# Adjusting the mean nearest-neighbour distance of Pt2Si (P-62m) by strain along [0001] under uniaxial stress

Using r2SCAN in VASP, we look for the strain along [0001] under uniaxial stress at which Pt2Si (P-62m) reaches a mean nearest-neighbour distance of 2.407 Å, allowing a deviation of 0.001 Å. Runs exist for 0, +1.2, +2.4 and +3.6 % and for no other settings, so the question has to be answered on this grid.

We start at 0 % and obtain 2.412 Å. Since the first run, made at the end of the range, gave a value that was too high, every setting that could lower it lies on the same side. We take +1.2 % next and find 2.407 Å. This result is close enough to the target of 2.407 Å, and the search stops after two runs.